## Determination of the biaxial strain in the (110) plane at which AlBN2 (P-4m2) attains a target longitudinal speed of sound

For AlBN2 (P-4m2), the biaxial strain in the (110) plane giving a longitudinal speed of sound of 12.32 km/s, with a tolerance of 0.02 km/s, was searched for. The calculations were carried out at the PBEsol level using Quantum ESPRESSO 7.5. No runs can be carried out except at -2, -1, 0, +1 and +2 %.

At +2 %, a value of 11.98 km/s was obtained in the first run. A value below the target was obtained in the first run, which used a setting at one end of the range. The search is therefore continued on the one remaining side, with +1 %. The result is 12.10 km/s. A linear estimate from the two most recent runs gives about -0.8 %. Since -1 % is the nearest available setting, it was used. The result was 12.31 km/s. This lies within the tolerance, and the search is ended.